**A search among crystals that contain selenium for a given band gap**

We want to find, among 10 crystals that contain selenium, one whose band gap is 1.312 eV to within 0.070 eV. Each candidate is calculated in turn with PBE+D3 in VASP. The crystal structures used here had been relaxed beforehand with PBE. For guidance, the table below gives the known mean atomic mass of each candidate.

```
candidate   structure  mean atomic mass (u)
MgCdSe2          P3m1                    74
Zn5Se2S3           Cm                    58
MgHg4Te4Se        I-4                   142
LiIn2CuSe4        I-4                    77
Zn2SeS           Ima2                    60
Na3Li5Se4       P-43m                    35
SnSe2          P6_222                    92
Ge2Se3S            C2                    69
Cd5Se2S3           Cm                    82
SrCaCu2Se4     P4/mmm                    71
```

Since earlier results for crystals that contain selenium show that those with a higher mean atomic mass mostly have a smaller band gap, we let the mean atomic mass guide which candidate comes next. The first candidate is Na3Li5Se4, and its band gap comes out as 2.658 eV. Because the result is too high, we choose LiIn2CuSe4 next, whose mean atomic mass of 77 u is higher. Its value is 0.413 eV. Drawing a straight line through the two latest results suggests a mean atomic mass of roughly 60 u. The closest remaining crystal is Zn2SeS, at 60 u, which yields 1.426 eV. The target lies below this value. The next crystal should have a higher mean atomic mass, and Ge2Se3S, at 69 u, is chosen. Its result is 1.763 eV. With Ge2Se3S the value moved the wrong way, so factors other than the mean atomic mass must play a part. The search goes on. Because the result is too high, we choose MgCdSe2 next, whose mean atomic mass of 74 u is higher. Its value is 1.310 eV. Since the result agrees with the target value, 1.312 eV, within the tolerance, this is the crystal we wanted.